For SiO2 (P6_3/mmc), we vary the biaxial strain in the (0001) plane until the density matches 1.941 g/cm³ within 0.006 g/cm³. All runs use PBEsol in VASP. The available settings are limited to -2.4, -1.2, 0, +1.2 and +2.4 %.

Our starting point is +1.2 %, with a result of 1.912 g/cm³. So far the result is too low. From physics, stretching a crystal usually lowers its density. This points to −1.2 %, and the run gives 1.971 g/cm³.

A straight line through the last two runs reaches the target at about 0.0 %. The nearest available setting is 0 %, which gives 1.941 g/cm³. This lies within the tolerance of the target, and the search ends here.